We want to know at what share of Ag replaced by Pd the volume per atom of Ag (fcc) comes to 14.37 Å³, give or take 0.09 Å³. To find out, we run LDA in SIESTA 5.4.2. Calculations are limited to this set: 0, 25, 50, 75 and 100 %.

The first run, at 50 %, gives 15.07 Å³. Since the value is too high and one run gives no direction, we try 25 % next, which gives 15.57 Å³. A straight line through the last two runs reaches the target at about 85 %. The nearest setting available is 75 %, which gives 14.54 Å³. Since the last step went the right way without reaching the target, we try 100 %, further on, which gives 14.08 Å³. The search ends without a match. The results for 75 % and 100 %, which sit next to each other, bracket the target of 14.37 Å³, yet both miss it by more than the tolerance. 75 % is closer, at 14.54 Å³, and a linear estimate puts the target at about 84 %.